# Finding a crystal with a given density of states near the Fermi level among crystals that contain platinum

Using the unnamed code with HSE06, the density of states near the Fermi level was computed candidate by candidate to find which of 9 crystals that contain platinum comes to 0.98 states/eV per atom within 0.02 states/eV per atom.

From earlier calculations, the mean nearest-neighbour distance is already known for every candidate. These values are collected below.

```
candidate,structure,mean nearest-neighbour distance (Å)
CuPt8,I4/mmm,2.707
Pt4GeTe5,R-3m,2.762
Cu2Pt,Cmcm,2.614
AuPt3,I4/mmm,2.808
Fe2PtPb,F-43m,2.758
Au3Pt2,R-3m,2.844
Fe2PtSi,F-43m,2.558
Al3Pt,P6_3/mmc,2.506
AlPt,CsCl type,2.654
```

For crystals that contain platinum, earlier results indicate that the density of states near the Fermi level is mostly higher where the mean nearest-neighbour distance is larger. This relation was used to choose candidates. Calculation starts with Fe2PtSi, which gives 0.19 states/eV per atom. Below target. Next is AuPt3, chosen for its larger mean nearest-neighbour distance (2.808 Å), with the result 0.97 states/eV per atom. Because this result lies within the tolerance, this crystal is the one sought, identified after two runs.